Here we search among 10 crystals of three elements for one with a band gap of 0.73 eV, within 0.10 eV. Each candidate is calculated in turn with PW91 in GPAW. Before these calculations, the structures were relaxed with a different method, r2SCAN. The table below lists the known mean atomic mass of each candidate.

```
candidate  structure  mean atomic mass (u)
WPb2O5          C2/m                    85
Mg3Zn5O8          Pm                    33
AlNO4         P3_121                    17
Ag3AsSe3         R3c                    91
Ga2HgS4         Aem2                    67
Bi2SeO2       I4/mmm                   106
YInN2           R-3m                    58
CaZn3O4        I-42m                    38
LuNbO4         P-4m2                    55
Hf4CN2          Cmme                   108
```

To choose the next candidate, we rely on a trend seen in earlier results for crystals of three elements: a higher mean atomic mass mostly comes with a smaller band gap. Starting with WPb2O5, we get 2.94 eV. The result is above the target, so we pick a crystal with a higher mean atomic mass. Hf4CN2, at 108 u, gives 0.00 eV. A linear estimate from the last two results places the target near a mean atomic mass of 102 u. The closest remaining candidate is Bi2SeO2, at 106 u, which gives 0.43 eV. To bring the result up, we choose Ag3AsSe3, whose mean atomic mass is lower at 91 u. The calculation gives 0.78 eV. With this result inside the tolerance, the search has found its crystal after four runs.